The goal is a volume per atom of 28.289 Å³ for Cd2SeS (I2_12_12_1), within 0.030 Å³. We vary the biaxial strain in the (001) plane and calculate each setting with PET-OMat-S in UPET 0.3.1. Only -2, -1, 0, +1 and +2 % are available as settings for the runs.

The first run, at 0 %, gives 27.961 Å³.
With the value too low, we turn to +2 %, because stretching a crystal usually gives it more volume. This run gives 28.273 Å³.
That is close enough to the target of 28.289 Å³, and the search ends.